This search aimed to find the strain along [11-20] under uniaxial stress that brings the band gap of CsRbHfF6 (P3m1) to 7.048 eV, within 0.004 eV. All runs used PBE in GPAW. Runs were only possible at 0, +1, +2 and +3 %.

The first run, at 0 %, gave 7.076 eV.

After the first run at the end of the range gave too high a value, the only settings left were on one side of it. We ran +1 % next. The result was 7.050 eV. With 7.050 eV at +1 %, the 7.048 eV target was reached in two runs.